The search concerned AlCo (CsCl type): at which biaxial strain in the (111) plane would its Fermi velocity be 3.24 ×10⁵ m/s, within 0.01 ×10⁵ m/s? It was carried out with LDA in CP2K 2026.2. Calculations could be performed at 0, +0.75, +1.5 and +2.25 %, and at these settings alone.

The value obtained in the first run, at +0.75 %, was 3.29 ×10⁵ m/s.

As the result lay above the target and the direction was not yet known, a second run was made at +1.5 %. This gave 3.23 ×10⁵ m/s.

The result was therefore close enough to the target of 3.24 ×10⁵ m/s, and no further runs were made.

Interpolated between the runs, the setting for exactly 3.24 ×10⁵ m/s came out at about +1.375 %.